Which of 8 films with (110) faces that contain sulfur has a work function of 3.0 eV, within 0.1 eV? I calculate the work function with r2SCAN in the unnamed plane-wave code, one candidate at a time.

Earlier calculations give the mean nearest-neighbour distance of each candidate, listed in the table below.

| candidate | crystal structure | film | mean nearest-neighbour distance (Å) |
|---|---|---|---|
| W3SO5(110) | – | 10 Å, S at the surface | 2.0007 |
| MgHgS2(110) | P4/mmm | 13.6 Å | 2.6368 |
| CeS(110) | – | 10 Å, Ce at the surface | 2.8006 |
| Pd4As4Se3S(110) | – | 9 Å, S at the surface | 2.3802 |
| CoMo2S4(110) | C2/m | 9.2 Å | 2.2882 |
| PtS2(110) | Pa-3 | 10.3 Å | 2.2717 |
| ThS(110) | rock salt | 10.0 Å | 2.8300 |
| Sc6As2S(110) | C2/m | 3.5 Å | 2.5895 |

I choose the next candidate using a trend from earlier results: in films with (110) faces that contain sulfur, a larger mean nearest-neighbour distance mostly comes with a smaller work function.

1. The first candidate is CoMo2S4(110). Its work function comes out as 4.9 eV.
2. The result lies above the target. Next I take MgHgS2(110), with a larger mean nearest-neighbour distance of 2.6368 Å, and obtain 5.0 eV.
3. With MgHgS2(110) the value moved the wrong way, which shows that the mean nearest-neighbour distance is not the only thing that matters. The search goes on. To bring the value down, I go to a crystal with a larger mean nearest-neighbour distance: ThS(110) (2.8300 Å). It gives 3.0 eV.

With this crystal I have found the one with 3.0 eV, after three runs in all.